### Among films that contain nickel, a crystal with the wanted ionisation energy

One candidate at a time, PBEsol calculations in VASP 6.6.1 give the ionisation energy of 11 films that contain nickel, with the aim of reaching 6.546 eV within 0.200 eV. Earlier calculations provide the mean nearest-neighbour distance for every candidate, as listed in the table.

```
candidate	crystal structure	film	mean nearest-neighbour distance (Å)
SrNiO2(001)	Cmcm	7.4 Å	2.01
NiS(101)	P4_2/mmc	8.5 Å	2.12
TiNiO3(0001)	R-3	9.0 Å	1.87
LuNiP(110)	half-Heusler	8.2 Å	2.38
NiTeSe(11-20)	P3m1	3.7 Å	2.34
BaTiNi2Sb2(11-20)	R3m	4.3 Å	2.44
LuScNi2Sb2(11-20)	R3m	8.6 Å	2.54
Cs2NiF6(110)	Fm-3m	12.5 Å	2.07
Hf2NiPtSn2(11-20)	R3m	4.4 Å	2.52
NiS2(110)	Pa-3	3.9 Å	2.10
Rb2NiF6(110)	Fm-3m	8.9 Å	2.03
```

Since earlier results for films that contain nickel show that those with a larger mean nearest-neighbour distance mostly have a lower ionisation energy, the mean nearest-neighbour distance of each candidate offered a guide to where its ionisation energy would lie.

1. The search starts with Rb2NiF6(110), which gives an ionisation energy of 7.713 eV.
2. This is above the target, and NiS(101) is chosen next for its larger mean nearest-neighbour distance of 2.12 Å. It yields 5.271 eV.
3. A straight line through the last two results puts the target at a mean nearest-neighbour distance of about 2.07 Å. Of the candidates left, Cs2NiF6(110) comes nearest (2.07 Å), and it gives 7.398 eV.
4. According to a straight line through the last two results, a mean nearest-neighbour distance of about 2.09 Å should meet the target. The closest of the remaining crystals is NiS2(110), with 2.10 Å, which gives 5.474 eV.

For reference, the mean nearest-neighbour distance sought lies in the interval from 2.07 Å to 2.10 Å, as follows from the results so far and the rule used to choose candidates. The untried candidates all lie outside this interval. The search therefore closes without a match, and the closest computed value is 7.398 eV, for Cs2NiF6(110).